# Target Young's modulus among crystals that contain indium

This record asks which of 10 crystals that contain indium has a Young's modulus of 53 GPa, to within 6 GPa. The Young's modulus is calculated for one candidate at a time with MACE-MPA-0+D3(BJ) in MACE 0.3.16.

Previous calculations supply the volume per atom of each candidate, shown in the table that follows.

```
candidate             volume per atom (Å³)
AlInSeS (Pm)                          25.7
Al3InB2As4P2 (C2)                     19.7
In4I3Cl (P3m1)                        37.5
GaIn3Se4 (Cm)                         28.9
Ba2InSbO6 (P4/mmm)                    14.7
In4Se3S (C2/m)                        29.6
AlGa2In3As3P3 (P31c)                  24.3
Y2Al2InN5 (R3m)                       11.6
In2CdSe3S (P1)                        27.9
In2CdSe2S2 (C2)                       27.1
```

Earlier work on crystals that contain indium suggests that their volumes per atom and Young's moduli mostly move in opposite directions, a larger volume per atom going with a lower Young's modulus. That guided the selection here.

A first calculation for In4I3Cl returns 11 GPa.

The value is below the target, so In4Se3S is chosen for its smaller volume per atom of 29.6 Å³. Its result is 39 GPa.

Draw a straight line through the last two results. It reaches the target near a volume per atom of 25.7 Å³. The closest remaining candidate is AlInSeS (25.7 Å³), and it gives 46 GPa.

Taking the last two results as points on a straight line places the target at a volume per atom near 21.8 Å³. With 19.7 Å³, Al3InB2As4P2 is the nearest remaining candidate. It gives 92 GPa.

On a linear estimate the target corresponds to a volume per atom of about 24.8 Å³. Among those left, AlGa2In3As3P3 lies closest with 24.3 Å³. Its result is 75 GPa.

The search ended without a match. On the results gathered and the rule that guided the search, the wanted crystal should have a volume per atom between 24.3 Å³ and 25.7 Å³, but none of the untried candidates falls in that range. The closest result was that of AlInSeS, at 46 GPa.